# Biaxial strain in the (001) plane as a handle on the lattice thermal conductivity at 300 K of SnO2 (rutile)

For SnO2 (rutile), we want the biaxial strain in the (001) plane that gives a lattice thermal conductivity at 300 K of 43.37 W/(m K) within 0.10 W/(m K). Calculations with PET-MAD-S 1.6 in UPET settle this. The set of possible settings is limited to -0.75, 0, +0.75 and +1.5 %.

The search begins with a run at 0 %, which gives 42.86 W/(m K). The value is below the target. Since one run gives no direction, we try +1.5 % next, which gives 40.76 W/(m K). The last step went the wrong way, so we turn to −0.75 %, on the other side. It gives 43.35 W/(m K). That is within the tolerance, which ends the search after three runs.